The question is at which pressure the lattice parameter c of TaVO5 (P2_1/m) reaches 12.490 Å, within 0.005 Å. I answer it with PET-OMat-S calculations in UPET. Keep in mind that the setup allows 0, 1.5, 3, 4.5 and 6 GPa and nothing else.

Starting at 0 GPa, I get a value of 12.537 Å. So far the value comes out too high. I choose 1.5 GPa next because pressure usually shortens the lattice parameters, and it gives 12.515 Å. Drawing a straight line through the last two results, I expect the target near 3.2 GPa. I run the nearest available setting, 3 GPa, and get 12.489 Å. That result is close enough to 12.490 Å, and the search ends after three runs.

I put all the runs described so far into the following table, in the order I made them.

```
pressure (GPa)   c (Å)
0               12.537
1.5             12.515
3               12.489
```